## Finding the biaxial strain in the (001) plane at which TaNbAl2N4O2 (P1) attains a chosen minimum direct gap

At what biaxial strain in the (001) plane does TaNbAl2N4O2 (P1) reach a minimum direct gap of 2.977 eV, within 0.008 eV? I addressed this with a series of PBE calculations in Quantum ESPRESSO 7.5. Calculations can be carried out only at the following settings: -2, -1, 0, +1 and +2 %.

I started the search at 0 %, which gave 2.934 eV. The result is too low, but one point cannot show the direction of change, so I added a run at +2 %. This gave 2.850 eV. The last two runs, joined by a straight line, point to about −1.0 %. At −1 %, the closest available setting, I obtained 2.974 eV. This lies within the tolerance around the target of 2.977 eV, so I ended the search after three runs.